Candidates: 12 crystals that contain tantalum. Target formation energy: -0.85 eV/atom, within 0.10 eV/atom. Method: PBEsol in SIESTA, one candidate at a time.

The table below gives the known mean atomic mass of each candidate.

\begin{tabular}{lrr}
\hline
candidate & structure & mean atomic mass (u) \\
\hline
ZrTiTaNiSi4 & Pm & 61.38 \\
Ta2CdMo & Heusler & 142.56 \\
RbK2Ta3B2O12 & Amm2 & 46.01 \\
Ta3NbBi4 & C2 & 183.96 \\
Hf2TiTaO8 & P2 & 59.48 \\
Ta3SiC2 & P6\_3/mmc & 99.16 \\
TiTaAl9Mo & Fmm2 & 47.30 \\
LuTaO4 & Pnc2 & 69.99 \\
ZrTa2C3 & P2\_1/m & 81.53 \\
TiTaMo2Si4 & Pmm2 & 66.63 \\
TaW7 & Pm-3 & 183.48 \\
Ta3Co7W3 & R3m & 115.92 \\
\hline
\end{tabular}

Earlier results cover crystals that contain tantalum. In these, the formation energy is mostly higher where the mean atomic mass is higher. The search uses this as a guide.

The search starts with Ta2CdMo. The result is 0.27 eV/atom.

The result exceeds the target. So the search moves to a lower mean atomic mass, picking Ta3SiC2 (99.16 u). The result is -0.64 eV/atom.

Linear estimate for the mean atomic mass: about 89.14 u. Nearest remaining candidate: ZrTa2C3, at 81.53 u. Result: -0.85 eV/atom.

The result matches -0.85 eV/atom. This crystal is the answer.